Finding the right biaxial strain in the (10-10) plane for a chosen in-plane stress in W5Ge3 (P6_3/mcm)

At which biaxial strain in the (10-10) plane does the in-plane stress of W5Ge3 (P6_3/mcm) reach 1.7 GPa, to within 0.2 GPa? Calculations with SevenNet-0 in SevenNet can answer that. Runs are possible at -1, -0.5, +0.5 and +1 %, and at no other settings.

The search opens at +0.5 %, with a result of 0.4 GPa. The result so far is too low, and physics points the way: more stretching needs more tensile stress. Moving accordingly to +1 % gives 1.7 GPa. This lands close enough to the target of 1.7 GPa, and the search stops there.